This section reports on a search among 15 crystals of space group I4/mcm for one with a density of 12.814 g/cm³, with a tolerance of 0.400 g/cm³. Each candidate is calculated in turn with PET-MAD-S 1.6 in UPET 0.3.1. The mean atomic mass of each candidate is already known and is listed in the following table.

| candidate | mean atomic mass (u) |
|---|---|
| In2Ag | 113 |
| Zr2Rh | 95 |
| RhPb2 | 172 |
| AgAuF4 | 63 |
| CsPbCl3 | 89 |
| Al5Rh | 40 |
| SrTiO3 | 37 |
| KIF4 | 40 |
| Mo5SiB2 | 66 |
| ZnPbSe2 | 108 |
| KBrF4 | 32 |
| NaN3 | 16 |
| Hf2Rh | 153 |
| CsPbI3 | 144 |
| Ti2Rh | 66 |

For crystals of space group I4/mcm, a higher mean atomic mass has mostly been accompanied by a higher density in earlier results. This relation is used to direct the search.

The search started from AgAuF4, for which the calculated density is 7.121 g/cm³.

The result lies below the target. Accordingly, CsPbI3 was selected, whose mean atomic mass of 144 u is higher. Its calculation yielded 4.864 g/cm³.

The outcome for CsPbI3 departs from the rule of thumb, as it moved away from the target. This shows that mean atomic mass alone does not decide the matter. The search goes on. As the value is too low, the search moved to a higher mean atomic mass, taking RhPb2 (172 u). The outcome was 12.817 g/cm³.

As this agrees with the target of 12.814 g/cm³, the crystal in question is the one sought, found after three runs.